**Finding the biaxial strain in the (100) plane at which RuAs4 (P2_1/c) has a desired density**

The aim was to find the biaxial strain in the (100) plane at which RuAs4 (P2_1/c) attained a density of 6.647 g/cm³ within 0.020 g/cm³. Calculations were performed with PBE in CP2K. Only the settings -2, -1, 0, +1 and +2 % were available for the calculations.

A first calculation was performed at 0 % and yielded 6.808 g/cm³. Because stretching a crystal usually lowers its density and the last result was too high, the search proceeded to +2 %. This run gave 6.654 g/cm³. This met the target of 6.647 g/cm³ within the tolerance, completing the search after two runs.